I want the biaxial strain in the (001) plane that brings the strain normal to the plane of TiMo (Cmmm) to -1.1 %, within 0.1 %, and I find it through PET-OMat-S calculations in UPET. Runs are possible at -1, -0.5, +0.5 and +1 %, and at no settings outside this list.

The first run, at -0.5 %, gives 0.6 %. So far the result has been too high. A crystal that is stretched in a plane usually gets thinner across it, which is why I chose +1 % for the next run. The result was -1.2 %. With that, the target is met and no further runs are needed.